## Adjustment of the pressure to reach a chosen mean nearest-neighbour distance for CuPd (CsCl type)

The aim here is to find the pressure at which CuPd (CsCl type) has a mean nearest-neighbour distance of 2.5169 Å, within 0.0030 Å, using SCAN calculations in GPAW. The permitted settings are fixed at 0, 4, 8, 12 and 16 GPa, and no other values can be requested.

A first calculation at 8 GPa returns 2.5436 Å. Because pressure usually brings the atoms closer together and the current value is too high, the workflow selects 16 GPa as the next setting. It returns 2.5151 Å.

This meets the target of 2.5169 Å within the tolerance, which concludes the search. For reference, interpolating between runs places exactly 2.5169 Å at around 15.49 GPa.